A search among films with (110) faces for a chosen surface energy

This search aimed to find, among 12 films with (110) faces, one whose surface energy came within 0.1 J/m² of 2.4 J/m². Each candidate was calculated in turn with Stillinger-Weber using LAMMPS. The table below lists the mean nearest-neighbour distance of the candidates, as obtained in earlier calculations.

| candidate | crystal structure | film | mean nearest-neighbour distance (Å) |
|---|---|---|---|
| CdTe(110) | zinc blende | 7.0 Å | 2.82 |
| HgTe(110) | zinc blende | 6.9 Å | 2.80 |
| ZnTe(110) | zinc blende | 10.7 Å | 2.64 |
| HgS(110) | zinc blende | 14.6 Å | 2.54 |
| HgSe(110) | zinc blende | 6.6 Å | 2.63 |
| GaN(110) | zinc blende | 9.7 Å | 1.95 |
| ZnSe(110) | zinc blende | 6.1 Å | 2.46 |
| ZnS(110) | zinc blende | 15.1 Å | 2.34 |
| CdZnS2(110) | I-42d | 7.9 Å | 2.40 |
| Zn2CdS3(110) | Cmc2_1 | 11.7 Å | 2.38 |
| HgZnTe2(110) | I-42d | 13.4 Å | 2.68 |
| Cd2SeS(110) | I-42d | 8.4 Å | 2.55 |

Earlier results for films with (110) faces showed that those with a larger mean nearest-neighbour distance mostly had a lower surface energy, and this guided the choice of candidates. Starting with CdZnS2(110), the surface energy was found to be 1.0 J/m². This was too low, so a crystal with a smaller mean nearest-neighbour distance was tried next: GaN(110), with a mean nearest-neighbour distance of 1.95 Å. It gave 2.4 J/m². With 2.4 J/m², GaN(110) met the target, and the search ended after two runs.